# Which of the crystals that contain calcium has the wanted elastic constant C44

The question is which of 15 crystals that contain calcium reaches an elastic constant C44 of 43.1 GPa within 2.0 GPa. Each candidate gets its own PET-OMAD-S calculation in UPET 0.3.1. For reference, here is the mean nearest-neighbour distance of every candidate from earlier calculations.

```
candidate	structure	mean nearest-neighbour distance (Å)
Ca2SbI	R-3m	3.14
Ca2Ge	antifluorite	3.08
K2Ba3SrCa2	R3m	4.12
CaMgW2S8	I-4	2.30
Ca2Mg4Bi3Sb	P3m1	2.97
Ca4SiBr4	P-43m	2.90
CaAl2Se4	I-4	2.47
CaAl2Si2	P-3m1	2.60
CaAuBi	half-Heusler	2.96
K2Ca2SbAs	P4mm	3.13
BaCaPd4Sb4	I4/mmm	2.84
CaCu2Si2	I4/mmm	2.51
CaLi2HfSn4	P4/mmm	3.07
CaSnB2O6	R-3	1.55
CaLiAs	P-62m	2.81
```

For crystals that contain calcium, earlier results suggest that the elastic constant C44 is mostly lower when the mean nearest-neighbour distance is larger. I pick the next candidate with this in mind.

For CaLi2HfSn4, the first candidate, I get 31.8 GPa. Too low, so I move to a smaller mean nearest-neighbour distance and pick CaLiAs (2.81 Å). The result is 44.0 GPa. So this is the one, found after two runs.